Here we search for the biaxial strain in its plane that gives InTe (single layer) an electron affinity of 4.11 eV, within 0.02 eV. Each run is a calculation with PBEsol in GPAW. The available settings are 0, +0.5, +1 and +2 %, and runs can only be done at these values.

For a start, we try +0.5 %, which gives 3.89 eV. We are below the target, and one run is not enough to know the direction. So the next run is at +2 %, and it gives 4.11 eV. We have hit the target of 4.11 eV closely enough, so no more runs are needed. In total the search took two runs.